Among 9 crystals that contain lithium, the one with a minimum direct gap of 8.6 eV, within 0.3 eV, was sought by calculating one candidate after another with r2SCAN+D3(BJ) in GPAW 26.7.0.

For each candidate, the volume per atom is already known from previous calculations and is shown below.

```
candidate     structure  volume per atom (Å³)
LiHF2              R-3m                  8.31
LiBeAs           P4/nmm                 14.14
LiI           rock salt                 26.50
LiCl          rock salt                 16.28
LiBeSb         P6_3/mmc                 19.03
LiCl          CsCl type                 16.93
LiZnAs     half-Heusler                 16.78
LiF            wurtzite                  9.81
LiInS2             P3m1                 22.39
```

Since earlier results for crystals that contain lithium mostly pair a larger volume per atom with a smaller minimum direct gap, candidates were chosen with this in mind.

The search begins with LiBeSb, which gives a minimum direct gap of 1.9 eV.

The value is too low, which points to a crystal with a smaller volume per atom, and LiHF2, whose volume per atom is 8.31 Å³, yields 9.3 eV.

From a straight line through the last two results, the target should lie at a volume per atom of about 9.32 Å³. Among the remaining crystals, LiF, at 9.81 Å³, is closest and gives 8.5 eV.

This is the crystal the search was looking for, so no further candidates were examined.